We seek the share of Mg replaced by Ni at which MgO (rock salt) has a density of 6.8 g/cm³, to within 0.2 g/cm³, and we use rigid-ion Morse in LAMMPS to find it. The calculations cover only the settings 0, 25, 50 and 100 %.

We begin at 0 % and obtain 3.5 g/cm³. The search begins at one end of the available settings. The result lies below the target, which points the search inward. The run with 50 % follows and gives 5.1 g/cm³. We continue in the same direction, since the last step does not go far enough, and run at 100 %. This gives 6.7 g/cm³. With this value inside the tolerance, the search stops. It takes three runs in all.